Our task is to find the biaxial strain in the (001) plane at which CdGeP2 (I-42d) has a volume per atom of 22.74 Å³, within 0.04 Å³. Calculations with r2SCAN, run in VASP, will answer it. Only the settings 0, +1.5, +3 and +4.5 % are open to calculation, and no values in between can be tried.

Starting at 0 %, we find 22.47 Å³.

So far the value is too low. Physics gives a clear hint here: stretching a crystal usually gives it more volume. Following that hint, we move to +1.5 % and obtain 22.74 Å³. This is within the tolerance, and the search ends here after two runs.